Ga7As3P4 (R3): search over biaxial strain in the (0001) plane for a target minimum direct gap

Question for this entry: at which biaxial strain in the (0001) plane does the minimum direct gap of Ga7As3P4 (R3) come to 1.276 eV (within 0.010 eV)? I answer it with revPBE runs in VASP. All geometries come from an earlier relaxation with PBEsol. I can only run the calculations at -0.5, 0, +0.5 and +1 %.

Starting at 0 %, I get 1.372 eV. That is too high, and one run does not tell me which way to go, so I made a second run at +0.5 %. It gives 1.271 eV. This is within tolerance, so the search ends after two runs.